PBEsol calculations in VASP 6.6.1 are used to find at which share of Te replaced by S the mean nearest-neighbour distance of CdCu2SnTe4 (I-42m) equals 2.4262 Å, within 0.0100 Å. Calculations can be carried out only at the following settings: 0, 12.5, 50, 75 and 100 %.

Starting at 0 %, the result is 2.6187 Å. With the first run at the end of the available range and its result too high, all remaining candidates lie on one side. 12.5 % is tried next and gives 2.5269 Å. A run further on, at 50 %, follows because the last step went the right way but stopped short. It gives 2.4258 Å. The search is complete, since this value is within the tolerance.

All runs described above are listed below in the order in which they were made.

| share replaced (%) | mean nearest-neighbour distance (Å) |
|---|---|
| 0 | 2.6187 |
| 12.5 | 2.5269 |
| 50 | 2.4258 |